### Which of the films that contain aluminium came closest to the wanted electron affinity

Which of 9 films that contain aluminium had an electron affinity of 4.91 eV, within 0.07 eV? To find out, we calculated the electron affinity of one candidate at a time, using HSE06 in VASP. As a first step, done beforehand, the crystal structures had been relaxed with r2SCAN. We began by looking up the band gap of each candidate, which earlier calculations had already provided. These values are collected here.

| candidate | crystal structure | film | band gap (eV) |
|---|---|---|---|
| Al7As5P2(110) | – | 14 Å, P at the surface | 1.51 |
| Al4GaSb5(100) | Imm2 | 4.4 Å | 2.04 |
| Al2InSbAs2(100) | Imm2 | 8.4 Å | 1.53 |
| Al5SbAs2P2(010) | Imm2 | 6.0 Å | 0.39 |
| ScAl5N6(010) | C2/m | 13.2 Å | 2.05 |
| ScAlN2(11-20) | R3m | 9.8 Å | 2.96 |
| AlGa3PN3(010) | Cm | 6.7 Å | 2.67 |
| Sc3AlN4(11-20) | R-3m | 7.7 Å | 1.28 |
| Al2InSb3(100) | I-4m2 | 11.1 Å | 1.14 |

Our choice was guided by earlier results for films that contain aluminium. In those, a larger band gap had mostly come with a smaller electron affinity.

1. The search started with Al2InSb3(100). The calculation gave 3.96 eV.
2. Since the value was too low, the next candidate needed a smaller band gap. We took Al5SbAs2P2(010) (0.39 eV), which gave 4.88 eV.

This was the crystal we had been looking for, so the search stopped here.